The aim is to find which of 11 crystals that contain indium has a band gap of 1.99 eV, within 0.08 eV. The band gap is calculated for one candidate at a time with PW91 in ABINIT 10.8.3. Before these calculations, the structures were relaxed with a different method, PBE.

Below, the table lists the mean atomic mass of each candidate, which is already known.

```
candidate,structure,mean atomic mass (u)
InAlSb2,R3m,96.3
AlGaIn2N4,P-42m,47.8
InN,rock salt,64.4
TaInO4,Cmmm,60.0
VInO4,Cmmm,38.3
ScInN2,P-1,46.9
NbInO4,Cmmm,45.3
AlIn3N4,Cmmm,53.4
AlGaInP3,P3m1,50.7
Ga3In2As5,R3m,81.3
VInC2,R3m,47.4
```

Among crystals that contain indium, a higher mean atomic mass has mostly come with a smaller band gap in earlier results. The search used this to decide which candidate to try. Starting with Ga3In2As5, the calculated band gap is 0.00 eV. Because this is too low, we move to a lower mean atomic mass and calculate NbInO4, whose mean atomic mass is 45.3 u. This gives 1.99 eV. This crystal is therefore the one the search was looking for.